A search among crystals that contain magnesium for a target Young's modulus

This section searches 13 crystals that contain magnesium for one whose Young's modulus equals 30 GPa, allowing a deviation of 7 GPa. Each candidate is calculated separately in UPET 0.3.1 with PET-MAD-S 1.6. Values of the volume per atom, obtained in earlier calculations, are available for all candidates and are given below.

| candidate | structure | volume per atom (Å³) |
|---|---|---|
| Ba2MgWO6 | Fm-3m | 13.319 |
| Mg2AsN3 | Cmc2_1 | 11.993 |
| SrMg2Sb2 | P-3m1 | 30.290 |
| MgZn2C3N6 | C2/m | 10.656 |
| MgTiO3 | R-3 | 10.222 |
| Mg2Hg3Te4S | Cm | 32.441 |
| Mg2Cd3Te3Se2 | Cm | 31.555 |
| SrMg2N2 | P-3m1 | 14.413 |
| Mg3CdSeS3 | Pmm2 | 24.124 |
| Cs2MgZnF6 | Fm-3m | 14.849 |
| Mg3Zn4InPt4 | Pmm2 | 16.271 |
| NaMgF3 | Pnma | 11.090 |
| Mg3Pb5SeS7 | R3m | 23.533 |

Among crystals that contain magnesium, a larger volume per atom has generally been found to accompany a lower Young's modulus in earlier results. The selection of candidates is guided accordingly.

The calculation for Mg2AsN3, taken first, gives 195 GPa. This value is too high, so a crystal with a larger volume per atom is considered next: Mg2Cd3Te3Se2, whose volume per atom is 31.555 Å³. It gives 38 GPa. Since the result exceeds the target, the next candidate is chosen with a larger volume per atom. This is Mg2Hg3Te4S, with a volume per atom of 32.441 Å³, and its calculation yields 34 GPa. The result matches the target of 30 GPa within the tolerance, so this crystal is identified as the one sought.